Target density of states near the Fermi level in crystals of space group I4/mmm that contain oxygen

Among 9 crystals of space group I4/mmm that contain oxygen, one with a density of states near the Fermi level of 0.35 states/eV per atom, within 0.03 states/eV per atom, is sought. The density of states near the Fermi level is obtained with SCAN in VASP 6.6.1, one candidate per run. All structures had previously been relaxed with PBEsol. The following table gives the known mean atomic mass of each candidate.

| candidate | mean atomic mass (u) |
|---|---|
| Sr2MoO4 | 48 |
| ZnAl2O4 | 26 |
| Pr2AuO4 | 78 |
| Ce2SbO2 | 87 |
| Pr2CuO4 | 58 |
| Ce2InO2 | 85 |
| Sr2IrS2O2 | 66 |
| La2NiO4 | 57 |
| Ce2BiO2 | 104 |

Among crystals of space group I4/mmm that contain oxygen, a higher mean atomic mass has mostly gone with a higher density of states near the Fermi level in earlier results. The choice of candidates follows this trend.

For the first candidate, Ce2InO2, the density of states near the Fermi level comes out as 1.27 states/eV per atom. The value exceeds the target, so the search moves to a lower mean atomic mass. ZnAl2O4, at 26 u, gives 0.08 states/eV per atom. On a linear estimate, the target corresponds to a mean atomic mass of about 39 u. Among the candidates not yet tried, Sr2MoO4 is closest with 48 u. Its result is 0.33 states/eV per atom. This is within the tolerance. The search ends after three runs with this crystal.